**Search among crystals that contain molybdenum for a wanted formation energy**

The search covers 11 crystals that contain molybdenum. Sought: a formation energy of -1.069 eV/atom within 0.030 eV/atom, calculated with rev-vdW-DF2 in VASP, one candidate per run.

Candidates and their mean nearest-neighbour distance from prior calculations:

```
candidate    structure  mean nearest-neighbour distance (Å)
Mo4Te6SeS         P3m1                                2.652
TaMoTe2Se2        P3m1                                2.642
ReW2MoS8          Pmm2                                2.405
WMo3Se3S5           Pm                                2.441
HfMoPb2S4        P-6m2                                2.565
WMoTe3S             Pm                                2.574
Mo3Se5S           P3m1                                2.528
WMoTe3S         Pmc2_1                                2.575
TlMo2BiO6         Pmm2                                2.109
Ti3MoTe4Se4       P3m1                                2.651
ZrMoTe3S          P3m1                                2.709
```

Earlier results for crystals that contain molybdenum show that a larger mean nearest-neighbour distance mostly goes with a higher formation energy. This guides the choice of the next candidate. Starting with WMoTe3S (Pmc2_1), the formation energy comes out as -0.340 eV/atom. The result is too high. The next candidate is ReW2MoS8, with a smaller mean nearest-neighbour distance of 2.405 Å. It gives -0.846 eV/atom. A smaller mean nearest-neighbour distance should lower the result. Candidate TlMo2BiO6 (2.109 Å) gives -1.647 eV/atom. No crystal found. The results and the search rule place the mean nearest-neighbour distance of the wanted crystal between 2.109 Å and 2.405 Å. None of the remaining untried candidates lies in that interval. Nearest value: -0.846 eV/atom, for ReW2MoS8.